The pressure is adjusted until the change in volume per atom of HfSnO4 (P-4m2) lies within 0.3 % of -7.5 %. Each run uses MACE-MPA-0 as implemented in MACE. The available runs cover the settings 5, 10, 15 and 20 GPa. No other setting can be run.

Starting at 5 GPa, the calculation returns -2.9 %.

The first run was made at an extreme setting. Its result was too high. This left only the settings on one side as candidates. The next choice was 15 GPa, which gave -7.3 %.

This value is within the tolerance. The search ends after two runs.